This section seeks the pressure for which AlIn3Cu4O8 (P2/m) attains a mean nearest-neighbour distance of 1.9118 Å, allowing a deviation of 0.0010 Å. The mean nearest-neighbour distance is calculated with PET-OMat-S using UPET. Runs were possible at 0, 2, 4 and 6 GPa only, and the discussion below is confined to these settings.

The first calculation, at 0 GPa, gives 1.9189 Å. At 4 GPa, the calculation gives 1.9049 Å. This setting was selected because the preceding value was too high and because pressure usually brings the atoms closer together. From the last two runs, a linear estimate gives about 2.0 GPa. Of the available settings, 2 GPa lies closest, and it yields 1.9117 Å. This is sufficiently close to the target value of 1.9118 Å, and the search ends here.

For reference, the following table lists every run in the sequence in which it was performed.

| pressure (GPa) | mean nearest-neighbour distance (Å) |
|---|---|
| 0 | 1.9189 |
| 4 | 1.9049 |
| 2 | 1.9117 |